The question is which of 13 crystals of four elements has a bulk modulus of 78.89 GPa, within 8.00 GPa. The bulk modulus is calculated for one candidate at a time with PET-OMAD-S in UPET 0.3.1.

Each candidate has a mean nearest-neighbour distance from earlier calculations. These values are collected in the table.

\begin{tabular}{lr}
\hline
candidate & mean nearest-neighbour distance (Å) \\
\hline
TaNbW2O8 (Cmm2) & 1.992 \\
AlGa2Sb2As (P3m1) & 2.552 \\
Si4Ge4SnC (Cm) & 2.226 \\
MgSnB2O6 (R-3) & 1.523 \\
HfTa2NbC4 (P2/m) & 2.227 \\
Ga3In2AsN6 (P3m1) & 1.992 \\
SnPb5Se2S4 (C2/m) & 2.939 \\
Sc2AlIn2N5 (R-3m) & 2.215 \\
ScGaInN3 (P-3m1) & 2.208 \\
Ag3AuPd3Sb (Pmmm) & 2.782 \\
AlGa3In2P6 (Cm) & 2.387 \\
NbNiRuSi2 (I-4m2) & 2.400 \\
AgAu2PdSn16 (P2) & 2.820 \\
\hline
\end{tabular}

Among crystals of four elements, a larger mean nearest-neighbour distance mostly goes with a lower bulk modulus. This rule comes from earlier results. It is used to pick the next candidate.

1. Candidate one is MgSnB2O6. The calculated value is 145.69 GPa.
2. The value is too high. The search moves to a larger mean nearest-neighbour distance. For TaNbW2O8, with 1.992 Å, the result is 261.16 GPa.
3. The result for TaNbW2O8 moved away from the target. This runs against the rule of thumb. So the mean nearest-neighbour distance is not all that counts. The search goes on. To bring the value down, SnPb5Se2S4 is chosen for its larger mean nearest-neighbour distance (2.939 Å). Result: 51.97 GPa.
4. The last two results, joined by a straight line, suggest a mean nearest-neighbour distance of about 2.817 Å. Among those left, AgAu2PdSn16 (2.820 Å) is closest, and it gives 59.28 GPa.
5. If the last two results are joined by a straight line, the target corresponds to a mean nearest-neighbour distance of roughly 2.501 Å. Among those not yet calculated, AlGa2Sb2As (2.552 Å) is nearest, and the result is 53.59 GPa.
6. The calculation for AlGa2Sb2As did not bring the target closer. Clearly the mean nearest-neighbour distance does not decide alone. The search continues. A result that is too low calls for a smaller mean nearest-neighbour distance. The candidate AlGa3In2P6 has 2.387 Å. It yields 73.45 GPa.

The crystal matches the target within the tolerance. No further candidates are needed.